LAMMPS 22 Jul 2025 calculations with rigid-ion Morse guide the search. The target is a volume per atom of 9.306 Å³ for Mg7ZnO8 (P2/m), within 0.010 Å³. We vary the pressure. Only a fixed set of settings is available: 0, 1.5, 3 and 4.5 GPa.

At 0 GPa the calculation gives 9.468 Å³.

Our current result is too high. Because pressure lowers the volume per atom, we choose 3 GPa next. That run gives 9.310 Å³. That is close enough to 9.306 Å³, and we stop here after two runs.